Selection among crystals of four elements by refractive index

From a set of 12 crystals of four elements, a crystal with a refractive index of 1.825 is sought, with a tolerance of 0.020. The refractive index is computed for one candidate at a time using PBEsol in VASP. The band gap of each candidate is known from earlier calculations and is listed below.

\begin{tabular}{lrr}
\hline
candidate & structure & band gap (eV) \\
\hline
Cs2TaNbO6 & Fm-3m & 1.523 \\
AlCu3Rh2O6 & C2/m & 0.932 \\
TaCu3Se3S & R3m & 1.574 \\
Y2InCu3O6 & C2/m & 1.875 \\
NaTi2BiO6 & C2/m & 2.728 \\
AlGaB2N4 & Amm2 & 2.994 \\
Na2SrGeS4 & I-42m & 2.465 \\
Ca2TiSiO6 & P4/mmm & 1.751 \\
LiTa2HO6 & R3 & 3.495 \\
YInSi2O7 & C2 & 3.621 \\
SrLaGaO4 & I4mm & 3.256 \\
ZrTiGe2O8 & I-4 & 2.679 \\
\hline
\end{tabular}

Earlier results for crystals of four elements show that those with a larger band gap mostly have a lower refractive index. This relation is used to guide the choice of candidates.

The first calculation is carried out for Na2SrGeS4 and yields a refractive index of 2.143. This is too high, so a crystal with a larger band gap is chosen next: SrLaGaO4, with a band gap of 3.256 eV. It gives 2.127. As the result is too high, a candidate with a larger band gap is taken next. For YInSi2O7 (3.621 eV), the calculation gives 1.838. This is the crystal that was sought, and the search concludes here.